Runs with r2SCAN in the unnamed code are used to find the biaxial strain in the (0001) plane at which Na2LiCuSe2 (P-6m2) reaches a mean nearest-neighbour distance of 2.6236 Å. A deviation of up to 0.0020 Å is accepted. Calculations are available only at -1, -0.5, 0, +0.5 and +1 %.

The first run is at +0.5 %. It gives 2.6523 Å. A result that is too high calls for a change of setting. The change is chosen because stretching a crystal usually moves its atoms apart. -0.5 % is taken next. It yields 2.6335 Å. A straight line through the last two runs reaches the target at about -1.03 %. The nearest available setting is -1 %. It gives 2.6240 Å. The target of 2.6236 Å is reached within the tolerance. The search ends after three runs.